A crystal with a target density of states near the Fermi level from a set of crystals that contain nickel

One candidate at a time, PBE calculations in VASP give the density of states near the Fermi level of 12 crystals that contain nickel, until one reaches 0.575 states/eV per atom within 0.030 states/eV per atom. Earlier calculations give the mean nearest-neighbour distance of each candidate, listed below.

\begin{tabular}{lr}
\hline
candidate & mean nearest-neighbour distance (Å) \\
\hline
Ni2Cu3Ag3 (P-6m2) & 2.475 \\
TiZnNiCu (P4mm) & 2.541 \\
Fe2Ni3 (C2/m) & 2.496 \\
Nb2Ni2Si3Ge (Pm) & 2.432 \\
Al3In3Ni4 (P2/m) & 2.479 \\
Ni2Pd (Immm) & 2.552 \\
Zr3Ni2PdSi3 (P3m1) & 2.495 \\
NiRe3 (P6\_3/mmc) & 2.684 \\
MnAlNi (P6\_3/mmc) & 2.447 \\
AlNiPt (P3m1) & 2.490 \\
MnFe2Ni3Pd2 (Pmm2) & 2.533 \\
Al3NiCu (P-3m1) & 2.437 \\
\hline
\end{tabular}

Earlier results for crystals that contain nickel show that those with a larger mean nearest-neighbour distance mostly have a higher density of states near the Fermi level, which guides the choice. First, Nb2Ni2Si3Ge is calculated: 0.458 states/eV per atom. Too low, so we move to a larger mean nearest-neighbour distance: Al3NiCu, with 2.437 Å, gives 0.191 states/eV per atom. The rule of thumb fails for Al3NiCu, whose result moved away from the target. So the mean nearest-neighbour distance alone does not determine the outcome. The search continues. To raise the result, Fe2Ni3 is chosen for its larger mean nearest-neighbour distance of 2.496 Å. It gives 0.995 states/eV per atom. By a straight line through the two latest results, the target lies near a mean nearest-neighbour distance of 2.465 Å. Ni2Cu3Ag3, at 2.475 Å, is nearest and gives 0.506 states/eV per atom. Linear estimation from the last two results suggests a mean nearest-neighbour distance near 2.478 Å. Among the remaining crystals, Al3In3Ni4 with 2.479 Å is closest and gives 0.318 states/eV per atom. The result for Al3In3Ni4 runs against the rule of thumb and away from the target, showing that more than the mean nearest-neighbour distance counts. The search goes on. Since the value falls short of the target, Zr3Ni2PdSi3 follows, with a larger mean nearest-neighbour distance (2.495 Å) and a result of 0.568 states/eV per atom. The result is within tolerance, and the search ends with this crystal after six runs.